Which crystal fits? A target band gap among crystals of space group P3m1

This search covers 11 crystals of space group P3m1. The goal is a band gap of 0.860 eV, within 0.050 eV. Candidates are calculated one at a time with G0W0@PBE in VASP. These calculations start from structures relaxed with PBE+D3(BJ). For all candidates, the mean atomic mass is known in advance. It is listed below.

```
candidate	mean atomic mass (u)
AlGaIn2Te4	104.59
GaB3PN3	21.89
Mo2Te3Se	108.95
Sn3SeS5	66.16
LaScTe3	113.33
TiSnS4	49.14
ZrSnSe3S	79.82
Hf3Se2S4	91.29
Sn2Se3S	84.40
ScGaO3	32.54
LaInTe3	127.31
```

Earlier results for crystals of space group P3m1 show a trend. Those with a higher mean atomic mass mostly have a smaller band gap. We use this to choose the next candidate.

We start with TiSnS4. The result is 1.250 eV.

This is too high. So we pick a crystal with a higher mean atomic mass: Sn3SeS5, with 66.16 u. It gives 1.458 eV.

The value for Sn3SeS5 is further from the target than before. The mean atomic mass alone does not decide the outcome. We keep searching. We are above the target. Next is Hf3Se2S4, with a higher mean atomic mass of 91.29 u. Its result is 1.240 eV.

Too high. We move to a higher mean atomic mass and choose Mo2Te3Se (108.95 u). The result is 0.806 eV.

A straight line through the last two results puts the target at a mean atomic mass of about 106.75 u. Of the remaining candidates, AlGaIn2Te4 comes nearest, with 104.59 u. It gives 0.861 eV.

This is the crystal we were looking for. The search stops here.